Here, 10 crystals that contain barium are candidates. One of them should have an elastic constant C44 of 79.8 GPa, within 4.0 GPa. The candidates are calculated one by one with r2SCAN, using the unnamed plane-wave code. For each candidate, formation energy has already been calculated. The results are given in the table.

| candidate | formation energy (eV/atom) |
|---|---|
| Ba3ZrTi2O9 (P-3m1) | -3.47 |
| BaTiO3 (cubic perovskite) | -3.40 |
| Ba2TiPbO6 (P4/mmm) | -2.63 |
| BaHfZn2 (P4/mmm) | -0.07 |
| BaHgO2 (R-3m) | -1.78 |
| BaNb2O6 (P-31m) | -3.11 |
| Ba2NbAlO6 (P4/mmm) | -3.17 |
| BaSrTi2O6 (Fm-3m) | -3.42 |
| BaCaSn2O6 (P4/mmm) | -2.40 |
| Ba2TiPbO6 (P4mm) | -2.66 |

The choice is guided by earlier results for crystals that contain barium. In these, a higher formation energy mostly went with a lower elastic constant C44.

The first choice is Ba2NbAlO6, with a result of 129.2 GPa. The value is too high. The next candidate, BaHgO2, has a higher formation energy (-1.78 eV/atom). For it, 4.0 GPa is obtained. From a straight line through the last two results, about -2.62 eV/atom is expected for the formation energy. Ba2TiPbO6 (P4/mmm) is nearest among those left, with -2.63 eV/atom. It gives 91.3 GPa. The target is placed at a formation energy of about -2.52 eV/atom by a straight line. The nearest candidate left is BaCaSn2O6, with -2.40 eV/atom. It gives 83.1 GPa. This is the crystal that was looked for, and the search ends.